### Finding a crystal with a set Debye temperature among crystals of three elements

We searched 8 crystals of three elements for a Debye temperature of 235.04 K within 20.00 K, running PBEsol in the unnamed code on one candidate at a time. The table below lists the volume per atom of each candidate from earlier calculations.

| candidate | structure | volume per atom (Å³) |
|---|---|---|
| Sc3AlO6 | R3 | 10.7 |
| NbRuO4 | Cmmm | 11.0 |
| NbRu4Mo | C2/m | 14.6 |
| Al3InN4 | I4/mmm | 9.5 |
| In2Ni6C | Fm-3m | 11.7 |
| CuAg2Ru | P3m1 | 14.5 |
| InNiAu2 | P4/mmm | 16.1 |
| Ti2VGe6 | C222 | 15.0 |

We relied on a trend seen earlier for crystals of three elements, where those with a larger volume per atom mostly had a lower Debye temperature.

The first candidate was Al3InN4, with a Debye temperature of 854.85 K.

This was too high, so the next candidate had a larger volume per atom: InNiAu2, at 16.1 Å³. It gave 203.81 K.

A straight line through the last two results put the target at a volume per atom of about 15.8 Å³. Of those left, Ti2VGe6 came nearest, at 15.0 Å³, and gave 512.14 K.

The search closed after three runs without a result. Judged by the values obtained and the rule guiding the search, the volume per atom sought lay between 15.0 Å³ and 16.1 Å³. None of the candidates not yet computed fell within those limits. The closest value was 203.81 K, for InNiAu2.